We want to find the strain along [100] under uniaxial stress at which OsSbS (P2_1/c) has a minimum direct gap of 1.909 eV, give or take 0.010 eV. To get there, we run HSE06@PBE in GPAW 26.7.0. For the structures, we started from ones relaxed with PBEsol. The runs are limited to 0, +1.5, +3 and +4.5 %, with nothing in between.

Our first run is at +1.5 %, and it comes out at 1.969 eV.

That's too high, and from one run we can't tell which way to go, so we try +3 %. It gives 1.904 eV.

This is close enough to 1.909 eV, within the tolerance, so the search is done after two runs.

Between the runs, exactly 1.909 eV would fall at approximately +2.88 %, by interpolation.